## Searching films with (11-20) faces for a chosen ionisation energy

Candidate by candidate, PBE calculations in VASP test 13 films with (11-20) faces for an ionisation energy within 0.200 eV of 4.526 eV. We take the structures as relaxed with LDA and do not relax them again.

Each candidate's band gap comes from earlier calculations and appears in the table below.

| candidate | crystal structure | film | band gap (eV) |
|---|---|---|---|
| YSc2AlN4(11-20) | R3m | 7.9 Å | 0.634 |
| NaAlSeS(11-20) | R3m | 16.2 Å | 1.933 |
| MgSnTeS(11-20) | R3m | 14.2 Å | 0.966 |
| Pb2TeSe(11-20) | R-3m | 8.8 Å | 0.883 |
| MgSnN2(11-20) | R3m | 10.1 Å | 0.213 |
| YScAlN3(11-20) | P3m1 | 7.9 Å | 0.707 |
| LiAsO3(11-20) | R-3 | 9.6 Å | 2.953 |
| Al2CO(11-20) | P-6m2 | 5.1 Å | 1.850 |
| NaNbO3(11-20) | R3c | 10.8 Å | 2.661 |
| SiGe2Sn(11-20) | P3m1 | 4.1 Å, H-capped | 2.608 |
| AlGaSbAs(11-20) | P3m1 | 6.2 Å | 0.436 |
| Y3C2Br(11-20) | P-3m1 | 7.2 Å | 0.443 |
| MgGeO3(11-20) | R-3 | 9.8 Å | 2.793 |

For films with (11-20) faces, earlier results link the two properties: where the band gap is larger, the ionisation energy is mostly higher too. That pattern steers the search. First up is Y3C2Br(11-20), yielding 2.572 eV. To raise the value, we try Al2CO(11-20), with a band gap of 1.850 eV, which is larger. It returns 4.807 eV. To bring the value down, we try MgSnTeS(11-20), with a band gap of 0.966 eV, which is smaller. It returns 4.478 eV. With that, the search finds its crystal and ends.